The maximum zone-centre phonon frequency without LO shift of KBiO2 (R-3m) was to be brought to 432 cm⁻¹, within 3 cm⁻¹, by choice of the pressure. The runs used PET-MAD-S 1.6 in UPET 0.3.1. Runs were possible only at the following settings: 0, 5, 10 and 15 GPa.

The run at 10 GPa came first and gave 454 cm⁻¹.

The value was too high. With only one run, the direction was unknown, so a second run followed at 0 GPa, giving 408 cm⁻¹.

A straight line through the last two runs reached the target at about 5.2 GPa. The nearest setting available, 5 GPa, gave 433 cm⁻¹.

The search closed at 5 GPa, where the value of 433 cm⁻¹ met the target of 432 cm⁻¹.